A search among crystals of four elements for a given mean nearest-neighbour distance

The task is to find, among 11 crystals of four elements, one with a mean nearest-neighbour distance of 2.19 Å ± 0.03 Å. Candidates are calculated one by one with PBEsol in VASP 6.6.1.

The mean atomic mass of each candidate is already known:

| candidate | structure | mean atomic mass (u) |
|---|---|---|
| Rb2LuTlCl6 | P4/mmm | 76.3 |
| Al3SbPN | P3m1 | 41.3 |
| Hg4Pb2Te3S3 | P3m1 | 141.3 |
| LiAlSn2O6 | R3 | 36.7 |
| CsLiTa2O6 | R3m | 59.8 |
| HfTaNbN3 | I4mm | 82.4 |
| Rb3KTa4O12 | Cm | 60.6 |
| Ni3PdSiGe3 | Pm | 66.1 |
| Mg2Pb3SeS4 | R3m | 87.7 |
| Co2AgPd2Si5 | P4mm | 57.9 |
| MgHfTiO5 | Amm2 | 41.3 |

Earlier results for crystals of four elements show that a higher mean atomic mass mostly goes with a larger mean nearest-neighbour distance. This guides the choice among the candidates.

Rb2LuTlCl6 goes first and gives 2.81 Å. That is too high. The next candidate has a lower mean atomic mass. It is LiAlSn2O6, at 36.7 u, and it gives 1.97 Å. The result is below the target, so a crystal with a higher mean atomic mass comes next. This is Co2AgPd2Si5, with 57.9 u. Its result is 2.50 Å. The result is above the target, so a crystal with a lower mean atomic mass comes next. This is Al3SbPN, with 41.3 u. Its result is 2.18 Å. This crystal meets the target of 2.19 Å. The search stops here.